The volume per atom of Li (hcp) as a function of the strain along [0001] under uniaxial stress

The question is this. At which strain along [0001] under uniaxial stress does the volume per atom of Li (hcp) reach 20.24 Å³, within 0.04 Å³? Calculations with PBEsol in the unnamed code will answer it. Only the settings -3, -1.5, 0, +1.5 and +3 % can be computed. Values between them are not available.

We begin at −3 %. The result is 19.97 Å³. The current value is too low. We recall that stretching a crystal usually gives it more volume. This points to 0 % as the next setting, and the calculation gives 20.23 Å³. The target is reached at 0 %, with 20.23 Å³. In total, two runs were needed.